Using rSCAN in GPAW 26.7.0, we search for the biaxial strain in the (111) plane at which the strain normal to the plane of SiC (zinc blende) lies within 0.04 % of 0.40 %. The setting cannot be varied freely here, because results can be obtained at -2, -1, +1 and +2 % and at no other values.

Starting at +1 %, we find −0.19 %.

At this stage the value is too low. It is known that a crystal that is stretched in a plane usually gets thinner across it, and so the setting −1 % should bring the value closer to the target. The run gives 0.19 %.

If the last two results are joined by a straight line, the target falls at about −2.1 %. We calculate at −2 %, the available setting nearest to it, and get 0.39 %.

This is within the tolerance of the target, so the search ends here.